### Adjustment of the pressure to reach a chosen mean nearest-neighbour distance for Y2TaNbO8 (P2)

This workflow searches for the pressure that brings the mean nearest-neighbour distance of Y2TaNbO8 (P2) to 1.9488 Å (tolerance 0.0010 Å). Each run is an LDA calculation in SIESTA. Calculations can be carried out only at 0, 4, 8 and 12 GPa, so any answer is restricted to these settings.

A first calculation at 0 GPa returns 1.9635 Å.

At this point the result is too high. It is known that pressure usually brings the atoms closer together, so the search moves to 8 GPa, obtaining 1.9490 Å. This meets the target of 1.9488 Å within the tolerance, which concludes the search.